The question: which of 9 crystals of four elements has a mean nearest-neighbour distance of 2.30 Å, within 0.02 Å? The mean nearest-neighbour distance is calculated with PBEsol in SIESTA 5.4.2, for one candidate at a time.

For each candidate we already have the mean atomic mass:

```
candidate   structure  mean atomic mass (u)
HfTiCN            R3m                  63.1
K2CuPbBr6       Fm-3m                  82.8
Cd2Cu2AsP       P-6m2                  76.3
CaCu2GeTe4      I-42m                  93.8
InCu2BSe4         I-4                  71.1
NbCoRuMo         Pmmm                  87.2
NiPd2PtSi4         Pm                  72.4
GaBSbAs          Pmm2                  69.3
CoCu2GeTe4      I-42m                  96.1
```

Earlier results for crystals of four elements show a pattern. Those with a higher mean atomic mass mostly have a larger mean nearest-neighbour distance. This guides our choice. First up is CoCu2GeTe4, with a result of 2.53 Å. Too high. The next candidate should have a lower mean atomic mass. We take K2CuPbBr6 (82.8 u), which gives 2.85 Å. So K2CuPbBr6 moved us away from the target. The rule of thumb fails here, and the mean atomic mass is not the whole story. The search goes on. A lower mean atomic mass should bring the value down. So we try HfTiCN, at 63.1 u. The result is 2.19 Å. A straight line through the last two results puts the target at a mean atomic mass of about 66.4 u. Of the candidates left, GaBSbAs comes nearest, at 69.3 u, and it gave 2.30 Å. This is the crystal we were looking for.